Calculations with HSE06+BSE in VASP 6.6.1 seek the share of Ag replaced by Na at which the reflectance at 589 nm of AlAg2BS4 (I-4) equals 18.42 %, within 0.30 %. Structure relaxation was done earlier, with PBEsol. Calculations are available only at 0, 25, 50 and 100 %.

The search starts at 100 %. This gives 15.73 %. A result that is too low at an extreme setting leaves settings on one side only. The search therefore continued with 25 %. This run gave 20.02 %. A straight line through the last two runs reaches the target at about 53 %. The nearest available setting is 50 %. It gives 18.47 %. The result lies within the tolerance. No further runs were needed.